The question is at which strain along [0001] under uniaxial stress the volume per atom of InN (wurtzite) comes to 15.49 Å³ to within 0.01 Å³. It is answered by calculations with PBEsol in Quantum ESPRESSO 7.5. The available settings are limited to -1, -0.5, 0, +0.5 and +1 %, and each run uses one of these.

At +0.5 % the first result is 15.56 Å³.

The current result is too high. It is known that stretching a crystal usually gives it more volume, so the search moves to -0.5 %, where the value is 15.49 Å³. This is within the tolerance, and the search ends.